## Target minimum direct gap of CdSe (zinc blende): scan over biaxial strain in the (110) plane

The question was at which biaxial strain in the (110) plane the minimum direct gap of CdSe (zinc blende) would come to 0.358 eV, with a tolerance of 0.010 eV. Calculations with PBEsol in GPAW were used to answer it. Runs were limited to 0, +0.8, +1.6 and +2.4 %, and the answer was sought among these settings only.

Starting at +2.4 %, the calculation returned 0.294 eV. The first result, obtained at the end of the available range, was too low. Only one direction was left to search, and +1.6 % was tried next. It gave 0.360 eV. With this result inside the tolerance, the search was complete after two runs. By interpolating between the runs, we estimated that exactly 0.358 eV lay at about +1.624 %.